For GaCuS2 (I-42d), the biaxial strain in the (110) plane was sought at which the band gap equalled 2.267 eV to within 0.009 eV. The runs used HSE06 in VASP 6.6.1. Only the settings -3.6, -2.4, -1.2 and 0 % were available for the runs.

A first calculation was made at 0 %. The result was 2.202 eV. The first run sat at one end of the range of settings and fell short of the target. With settings left on one side only, -1.2 % was chosen next. It gave 2.268 eV. The result lay close enough to the target of 2.267 eV, so the search stopped here. By interpolation, 2.267 eV exactly would lie at about -1.18 %.